Search over 13 crystals that contain gallium for a band gap of 0.922 eV, within 0.200 eV. Method: HSE06@PBE. Program: GPAW 26.7.0. One candidate per run. Structures were relaxed with r2SCAN before these calculations.

For every candidate, the mean atomic mass is already known. It is listed below.

```json
[
  {"candidate": "Li3Al2GaO6", "structure": "C2/m", "mean atomic mass (u)": 20.0},
  {"candidate": "LuGaO3", "structure": "Pnma", "mean atomic mass (u)": 58.5},
  {"candidate": "AlGa3As3P", "structure": "Amm2", "mean atomic mass (u)": 61.5},
  {"candidate": "Al2Ga3InAs6", "structure": "Pm", "mean atomic mass (u)": 69.0},
  {"candidate": "AlGaO3", "structure": "Cc", "mean atomic mass (u)": 28.9},
  {"candidate": "Mg4Ga2Ag2Se3S5", "structure": "P1", "mean atomic mass (u)": 53.1},
  {"candidate": "AlGaAsP", "structure": "P3m1", "mean atomic mass (u)": 50.7},
  {"candidate": "Ga3InAs4", "structure": "I-42m", "mean atomic mass (u)": 78.0},
  {"candidate": "HfAlGaMoO8", "structure": "Cm", "mean atomic mass (u)": 41.6},
  {"candidate": "GaBP2", "structure": "R3m", "mean atomic mass (u)": 35.6},
  {"candidate": "GaAlAs2", "structure": "R3m", "mean atomic mass (u)": 61.6},
  {"candidate": "AlGa2SbAs2", "structure": "Cm", "mean atomic mass (u)": 73.0},
  {"candidate": "Li3AlGa2Se3S3", "structure": "Cm", "mean atomic mass (u)": 43.4}
]
```

For crystals that contain gallium, earlier results indicate that the band gap is mostly smaller where the mean atomic mass is higher. The search uses this to decide which candidate to try. Starting with AlGaAsP gives a band gap of 1.843 eV. That is too high. So the next candidate has a higher mean atomic mass: AlGa3As3P, with 61.5 u. It gives 1.716 eV. Too high, so the search moves to a higher mean atomic mass. Al2Ga3InAs6 has 69.0 u and gives 1.361 eV. This is too high. The next candidate is AlGa2SbAs2, whose mean atomic mass is higher, at 73.0 u. It gives 1.253 eV. The result is above the target. Ga3InAs4 has a higher mean atomic mass (78.0 u) and is tried next. It gives 0.851 eV. This is the one that was looked for, with the target of 0.922 eV met.